This section searches 8 crystals of three elements for one with a minimum optical phonon frequency of 43.4 cm⁻¹, within 3.0 cm⁻¹, calculating one candidate at a time with PET-OMat-S in UPET. Known values of bulk modulus, from earlier calculations, are collected in the table below for all candidates.

```
candidate  structure  bulk modulus (GPa)
Al4As3P         P3m1                  69
ZrRu3C         Pm-3m                 249
AuPd3Sn4        C2/m                  88
LiInTe2        P-4m2                  26
TiRu2Mo       P4/mmm                 236
TaNb2P3        P-6m2                 190
Zr3TaSi8        C222                 131
Al3CuIr         P3m1                 132
```

Guiding the choice is a trend seen in earlier results for crystals of three elements: a higher bulk modulus mostly goes with a higher minimum optical phonon frequency.

A first calculation, for AuPd3Sn4, yields a minimum optical phonon frequency of 51.4 cm⁻¹.

Too high. Moving to a lower bulk modulus, the next choice is Al4As3P (69 GPa), which yields 60.4 cm⁻¹.

Against the rule of thumb, Al4As3P moved the result away from the target. Clearly the bulk modulus is not the only factor, and the search goes on. The next candidate, LiInTe2, has a lower bulk modulus (26 GPa), as the last result was too high. It gives 41.4 cm⁻¹.

That is close enough to 43.4 cm⁻¹, so the search stops after three runs.